Selecting by elastic constant C13 from a set of crystals of four elements

The task is to find, among 11 crystals of four elements, one whose elastic constant C13 is 57.65 GPa to within 3.00 GPa. Each candidate is calculated in turn with LDA in VASP 6.6.1.

Before the search, we gather the volume per atom of each candidate from earlier calculations into a table.

| candidate | structure | volume per atom (Å³) |
|---|---|---|
| KAg2BN2 | I4/mmm | 13.98 |
| Mg2CdHg2S5 | I-4m2 | 23.46 |
| AlBSbN | R3m | 14.18 |
| GaBSbP | P3m1 | 18.62 |
| Ba2TiNbS6 | P-3m1 | 21.69 |
| ScTaSi2O8 | I-4m2 | 10.17 |
| Al2Ga2InAs5 | R3m | 23.30 |
| Sr2ZrPbO6 | P4/mmm | 14.21 |
| Cs2SnPbI6 | P4/m | 44.08 |
| CsKMgSe2 | P-4m2 | 32.07 |
| Al5AgWMo | P4/mmm | 14.94 |

We can be guided by a trend seen before in crystals of four elements: those with a larger volume per atom mostly have a lower elastic constant C13.

Starting with KAg2BN2, we find an elastic constant C13 of 88.08 GPa.

Too high. We therefore choose Ba2TiNbS6, whose volume per atom is larger (21.69 Å³), and find 26.50 GPa.

From a straight line through the last two results we estimate a volume per atom of 17.79 Å³. The nearest candidate left is GaBSbP, with 18.62 Å³, giving 28.67 GPa.

This is too low, so we turn to a crystal with a smaller volume per atom: AlBSbN, with 14.18 Å³. It gives 57.68 GPa.

The result fits the target of 57.65 GPa, so this is the crystal we wanted. In all, the search took four runs.